The task is to find the pressure at which the band gap of ZnSiN2 (R3m) reaches 2.364 eV, within 0.009 eV. This is answered by calculations with HSE06@PBE in GPAW 26.7.0. All calculations use crystal structures that had previously been relaxed with PBE+D3(BJ). Only the settings 0, 3, 6 and 9 GPa are available for the runs.

The search begins at 9 GPa, where the result is 2.382 eV. The first run, at the extreme setting, gave a value that was too high, which leaves only one direction open. The run at 3 GPa comes next and yields 2.274 eV. Since the results at 3 GPa and 9 GPa enclose the target, 6 GPa is chosen next, between the two. The result is 2.359 eV. This result is acceptable within the tolerance, which ends the search.